# Determination of the biaxial strain in the (001) plane that yields a prescribed in-plane stress in Cs2Pt3Se2S2 (Fmm2)

The aim is an in-plane stress of 1.71 GPa for Cs2Pt3Se2S2 (Fmm2), with a tolerance of 0.20 GPa. The required biaxial strain in the (001) plane is located by a series of PBEsol calculations in VASP. The settings considered here are restricted to -2, -1, +1 and +2 %.

Starting at -1 %, the calculation gives -0.81 GPa. It is known that more stretching needs more tensile stress. With the current value too low, the calculation was therefore repeated at +2 %, which yielded 1.62 GPa. This lies within the tolerance, and the search was concluded after two runs.